For LiCl (wurtzite), we look for the pressure at which the lattice parameter a comes to 3.7691 Å, within 0.0070 Å. Each run is a calculation with PBE in VASP. Calculations are available only at the following settings: 0, 1, 2, 3 and 4 GPa.

At 1 GPa, the first calculation gives 3.8754 Å.

The value so far is too high. Since pressure usually shortens the lattice parameters, the next setting should lie on the side this indicates, so we try 3 GPa. It gives 3.8021 Å.

If we draw a straight line through the last two results, it meets the target near 3.9 GPa. We run at 4 GPa, the closest setting available, and obtain 3.7730 Å.

This lies close enough to the target, and we stop here.